The share of Ba replaced by Sr is adjusted until the lattice parameter a of Ba (bcc) lies within 0.0080 Å of 4.7765 Å. Each run uses revPBE as implemented in SIESTA 5.4.2. Runs could be carried out at 0, 25, 50, 75 and 100 % and at no other setting.

The search begins at 0 %, which gives 4.8820 Å. The first run was made at an extreme setting. Its result was too high. This left only the settings on one side as candidates. The next choice was 25 %, which gave 4.8494 Å. A straight line through the last two runs reaches the target at about 81 %. The nearest available setting is 75 %, which gives 4.7778 Å. With 4.7778 Å at 75 %, the target is reached. This took three runs.